The aim is to find, among 10 crystals of space group R-3, one with an elastic constant C11 of 78.37 GPa to within 10.00 GPa. I compute the elastic constant C11 for one candidate at a time using PET-OMat-S in UPET. From earlier calculations, I have the following values of volume per atom for the candidates.

| candidate | volume per atom (Å³) |
|---|---|
| Ba2TaSbS6 | 25.8 |
| Li2BiSbS6 | 22.6 |
| FeCoO3 | 9.6 |
| MgSnSe3 | 25.4 |
| Li2TaPO6 | 9.1 |
| Ti2AlFeO6 | 10.7 |
| CdCo2Sb2P6O24 | 13.0 |
| MgMnC2O6 | 10.2 |
| MgTiSe3 | 22.6 |
| LiFePO4 | 11.9 |

Among crystals of space group R-3, a larger volume per atom has mostly gone with a lower elastic constant C11 in earlier results, and I rely on this to choose among the candidates.

A first calculation for FeCoO3 yields 326.71 GPa.

Since the value is too high, the next candidate should have a larger volume per atom. I take Ba2TaSbS6 (25.8 Å³), which yields 83.38 GPa.

The value agrees with 78.37 GPa within the tolerance, so this crystal is the answer to the search.